For Na2MgC2O6 (R-3), the pressure yielding a minimum optical phonon frequency of 139 cm⁻¹ to within 2 cm⁻¹ is sought. r2SCAN calculations with the unnamed plane-wave code are used for this purpose. The search was confined to the discrete settings 0, 2.5, 5 and 7.5 GPa.

The search is started at 5 GPa, where 130 cm⁻¹ is obtained.

A value below the target is obtained, so a second point is required to establish the trend. At 7.5 GPa, 139 cm⁻¹ results.

The target of 139 cm⁻¹ is thus met within the tolerance, and no further runs were required.